This search asks which strain along [001] under uniaxial stress gives W2C (Pbcn) a volume per atom of 12.38 Å³, with a tolerance of 0.01 Å³. The answer comes from a series of calculations with PBEsol in the unnamed code. Only -1.6, -0.8, 0, +0.8 and +1.6 % are available as settings for the runs, and any answer must be chosen from among them.

We begin with a first run at 0 %, which gives 12.30 Å³. With a value that is too low, we can use what physics tells us to pick the next setting. In this case stretching a crystal usually gives it more volume, which points toward +1.6 %, and that setting gives 12.38 Å³. That result is close enough to the target, 12.38 Å³, and the search ends after two runs.